**Finding the thickness of a film with (110) faces that gives PbSe (rock salt) a chosen band gap**

At what thickness of a film with (110) faces does the band gap of PbSe (rock salt) reach 2.22 eV, within 0.04 eV? Calculations with HSE06 in VASP answer this. The geometries come from an earlier relaxation with PBE. Runs are possible only at 4.4, 8.8, 13.2 and 17.6 Å.

At 17.6 Å, the result is 1.35 eV. The value from the first run is too low. That run used an extreme setting, so every remaining setting lies on one side. We try 8.8 Å next and get 1.76 eV.

That is closer, yet still short of the target. So we continue to 4.4 Å and get 2.21 eV. This is within the tolerance. The search ends.

The table lists all runs in the order they were made.

```
thickness (Å)  band gap (eV)
17.6                    1.35
8.8                     1.76
4.4                     2.21
```